## Screening crystals that contain indium for a wanted elastic constant C12

The question is which of 10 crystals that contain indium reaches an elastic constant C12 of 67.9 GPa, to within 3.0 GPa. Each candidate is calculated in turn using SevenNet-0 in SevenNet 0.13.0.

Earlier calculations provide the formation energy of each candidate, as listed below.

| candidate | structure | formation energy (eV/atom) |
|---|---|---|
| KInRh | half-Heusler | 0.2539 |
| Al2GaInO6 | P-6m2 | -2.0470 |
| ScInCu2O4 | P312 | -1.7878 |
| InBi2 | P6/mmm | 0.0127 |
| GaIn2BiS6 | R3 | -0.4386 |
| InNiAu2 | I-4m2 | -0.0746 |
| AlInAsP | P3m1 | -0.3703 |
| Li2InCd | Heusler | -0.2880 |
| AlGaInP3 | P3m1 | -0.4063 |
| MgZnIn4O8 | F-43m | -1.7280 |

For crystals that contain indium, earlier results show that a higher formation energy mostly goes with a lower elastic constant C12, and the choice of candidates followed this trend. The first candidate is AlInAsP, and its elastic constant C12 comes out as 50.5 GPa. Because this is too low, we move to a lower formation energy and calculate GaIn2BiS6, whose formation energy is -0.4386 eV/atom. This gives 65.9 GPa. This crystal meets the target within the tolerance, which ended the search after two runs.